Which of 10 crystals that contain zirconium has a density of 4.83 g/cm³, within 0.08 g/cm³? We calculate the density for one candidate at a time. Each run uses PBE+D3(BJ) in GPAW.

The table below lists the candidates with their known mean atomic mass.

```
candidate	structure	mean atomic mass (u)
Zr2TeSe2S	P3m1	83.3
ZrHf3Se8	P2/m	104.9
ZrPtSe2S2	Pm	84.7
ZrHfVSe6	P3m1	88.3
Zr2I3Br3	Pm	100.4
ZrTiSe2S2	P-3m1	60.2
Zr3Te2Se4	P-3m1	93.9
ZrHfBr3Cl3	P31m	77.0
ZrHfSe4	C2/m	97.6
ZrSiSe	P4/nmm	66.1
```

For crystals that contain zirconium, earlier results link two properties. A higher mean atomic mass mostly comes with a higher density. We pick candidates with this in mind.

First comes Zr2TeSe2S. The calculated density is 5.63 g/cm³.

This is too high. So we pick a crystal with a lower mean atomic mass: ZrSiSe, with 66.1 u. It gives 6.13 g/cm³.

Against the rule of thumb, ZrSiSe moved the result away from the target. So the mean atomic mass does not explain everything. The search continues. We are above the target. Next is ZrTiSe2S2, with a lower mean atomic mass of 60.2 u. Its result is 4.79 g/cm³.

This crystal meets the tolerance. The search ends after three runs.